# Target density of AuPdSn8 (C222) and the corresponding biaxial strain in the (010) plane

Calculations with rSCAN in VASP were used to find the biaxial strain in the (010) plane at which AuPdSn8 (C222) attains a density of 8.473 g/cm³, within 0.010 g/cm³. Only the values -1.6, -0.8, 0, +0.8 and +1.6 % can be sampled in the calculations.

At -1.6 %, the first calculation yielded 8.510 g/cm³. The result up to this point was too high. This, together with the fact that stretching a crystal usually lowers its density, led to -0.8 % being calculated next, and 8.468 g/cm³ was obtained. The target of 8.473 g/cm³ was thus met within the tolerance, and no further runs were made. Between the runs, exactly 8.473 g/cm³ is reached by interpolation at about -0.895 %.